At which share of In replaced by Al does the lattice parameter b of In2SbP (Cm) come to 4.098 Å, within 0.010 Å? We answer this with PET-MAD-S 1.6 calculations in UPET 0.3.1. Only the following settings can be computed: 0, 25, 50, 75 and 100 %.

The first run is at 50 %. It gives 4.224 Å. This is too high. One run does not show which way to go. A second run at 25 % gives 4.321 Å. A linear estimate puts the target at about 82 %. The closest setting we can use is 75 %. This yields 4.181 Å. The step helped, but not enough. We continue to 100 %. This gives 4.096 Å. This is within the tolerance. The search ends. Between the runs, the value would be exactly 4.098 Å near 99.4 %.

Below is the complete list of runs, in the order in which they were done.

```
share replaced (%)  b (Å)
50                  4.224
25                  4.321
75                  4.181
100                 4.096
```